At what pressure does the volume per atom of ZnF2 (rutile) reach 10.84 Å³, to within 0.08 Å³? This question is addressed here by calculations with PBE in the unnamed code. The set of settings at which calculations were possible is limited to -2, -1, 0 and 15 GPa.

Calculated at 0 GPa, the value is 12.20 Å³. The value obtained so far is too high. Since pressure lowers the volume per atom, the next run uses 15 GPa, which gives 10.85 Å³. The target is thus reached within the tolerance, and the search ends here.